Among 11 crystals of three elements, one with a maximum zone-centre phonon frequency without LO shift of 141.93 cm⁻¹, within 20.00 cm⁻¹, is sought. The maximum zone-centre phonon frequency without LO shift is calculated for one candidate after another with MACE-MPA-0 in MACE.

The candidates are listed below together with their mean nearest-neighbour distance, taken from earlier calculations.

| candidate | structure | mean nearest-neighbour distance (Å) |
|---|---|---|
| GaCuO2 | P3m1 | 1.911 |
| Ga5AsP4 | Imm2 | 2.391 |
| Zn6CuO7 | R3m | 1.996 |
| CrBiO3 | R3c | 2.088 |
| ZnSiN2 | R3m | 1.792 |
| Ge3SnTe4 | C2/m | 3.024 |
| Si3CO8 | Cmmm | 1.711 |
| Mg3CuO4 | Cm | 2.030 |
| TaSiN2 | P3m1 | 1.855 |
| TaSiSb | P4/nmm | 2.691 |
| AlPt2O4 | spinel | 1.950 |

Earlier results for crystals of three elements indicate that a larger mean nearest-neighbour distance mostly comes with a lower maximum zone-centre phonon frequency without LO shift, and the candidates are chosen with this in mind.

As the first candidate, Ga5AsP4 is calculated, and its maximum zone-centre phonon frequency without LO shift comes out as 359.26 cm⁻¹. The result exceeds the target, and a candidate with a larger mean nearest-neighbour distance is therefore chosen, namely TaSiSb (2.691 Å). It yields 315.98 cm⁻¹. As the value is too high, Ge3SnTe4 is calculated next, its mean nearest-neighbour distance being larger at 3.024 Å. The result is 154.32 cm⁻¹. The crystal sought is thus found after three runs.